To find the biaxial strain in the (110) plane at which SiO2 (P4_12_12) has a density of 2.314 g/cm³ (within 0.008 g/cm³), I ran a series of LDA calculations in VASP 6.6.1. It should be said that the calculations are restricted to 0, +1, +2 and +3 %.

At 0 %, the calculation gives 2.367 g/cm³. At this point the result is too high. It is known that stretching a crystal usually lowers its density, so the search moves to +2 %. This gives 2.258 g/cm³. Drawing a straight line through the two most recent points puts the target near +1.0 %, so the next run is at +1 %, the closest setting available, and it yields 2.309 g/cm³. This agrees with 2.314 g/cm³ within the tolerance, so no further runs are needed.